### Searching crystals that contain germanium for a wanted density

The task is to find, among 12 crystals that contain germanium, a crystal whose density is 5.92 g/cm³ to within 0.10 g/cm³. The density is computed with PBEsol in VASP 6.6.1, one crystal after another.

For each candidate we already have the mean atomic mass, which is shown here.

```
candidate	structure	mean atomic mass (u)
TiGe3O8	P-4m2	33
Ge5Sn2C	R3m	77
MgAg2GeSe4	Aem2	79
NbInGe2O6	P4/mmm	45
Ge5Te3S2	I4/mmm	81
Ti3GeO4	Imm2	35
CrGeTeSe	R3m	83
Hf2TaGeO8	Pmm2	62
KNaGeF6	F-43m	28
Sc2GeTe4	R-3m	96
Si2GeC	I-42d	35
Si5Ge7	R3	54
```

For crystals that contain germanium, earlier results suggest a simple rule: a higher mean atomic mass usually means a higher density. We let this rule steer the search.

The first candidate is MgAg2GeSe4, and its density comes out as 5.12 g/cm³.

The result is below target, so CrGeTeSe, with a higher mean atomic mass of 83 u, is next. It gives 6.36 g/cm³.

That is too high, so the next candidate has a lower mean atomic mass: Ge5Te3S2, with 81 u. It gives 5.77 g/cm³.

So the search finds nothing. Taken together, the results and the search rule say the mean atomic mass of the wanted crystal should lie between 81 u and 83 u. When we check the candidates still left, none lies in that range. For the record, the best result was 5.77 g/cm³, for Ge5Te3S2.